The task is to find the pressure that brings the lattice parameter c of Sc6InN7 (R-3m) to 54.00 Å, within 0.03 Å. Each run is a PET-MAD-S 1.6 calculation in UPET. Only the settings 0, 2, 4 and 6 GPa are open to us.

We begin at 0 GPa. The result is 54.52 Å. So far the value is too high. We know that pressure usually shortens the lattice parameters. The search therefore moves to 2 GPa. The result is 54.34 Å. Fitting a straight line to the last two runs gives about 5.8 GPa. So the next run is at 6 GPa. It gives 54.00 Å. The target was 54.00 Å. This result lies within the tolerance, so we stop after three runs.

Below, each run appears once, in the order in which it was made.

\begin{tabular}{lr}
\hline
pressure (GPa) & c (Å) \\
\hline
0 & 54.52 \\
2 & 54.34 \\
6 & 54.00 \\
\hline
\end{tabular}